## Controlling the transverse strain of SiSnC2 (P-4m2) by strain along [100] under uniaxial stress

At what strain along [100] under uniaxial stress does the transverse strain of SiSnC2 (P-4m2) reach −0.323 % within 0.030 %? Runs with PBE in GPAW 26.7.0 settle this. Calculations are available only at -1.6, -0.8, +0.8 and +1.6 %, so the answer must be chosen from these settings.

At +0.8 %, the starting point, the result is −0.150 %. It is known that a crystal that is stretched in one direction usually shrinks across it. The present value is too high, so the search moves to +1.6 % and obtains −0.303 %. This meets the target of −0.323 % within the tolerance, and no further runs are needed.